### Finding a crystal with a target elastic constant C11 among crystals that contain sulfur

The aim is to find which of 9 crystals that contain sulfur has an elastic constant C11 of 101 GPa within 5 GPa. Calculations with rVV10 in VASP 6.6.1 treat the candidates one after the other. Earlier calculations provide the formation energy of each candidate, listed in the following table.

| candidate | formation energy (eV/atom) |
|---|---|
| WMo3S8 (P-6m2) | -0.95 |
| NbWS4 (P-6m2) | -1.01 |
| WMoS4 (P-6m2) | -0.93 |
| GeSnS2 (P4/mmm) | -0.46 |
| Ga4TeSeS2 (P3m1) | -0.54 |
| Ge4SeS3 (R3m) | -0.37 |
| Si2SeS3 (P-3m1) | -0.49 |
| PbSb2Te2S2 (R-3m) | -0.35 |
| ZrWTe2S2 (P-6m2) | -0.60 |

The choice of candidates follows a trend seen in earlier results for crystals that contain sulfur. In these, a higher formation energy usually comes with a lower elastic constant C11.

For Ge4SeS3, the first candidate, the calculation gives 94 GPa.

To bring the value up, we move to GeSnS2, which has a lower formation energy (-0.46 eV/atom). Its result is 100 GPa.

The crystal thus meets the target of 101 GPa, and no further candidate is needed.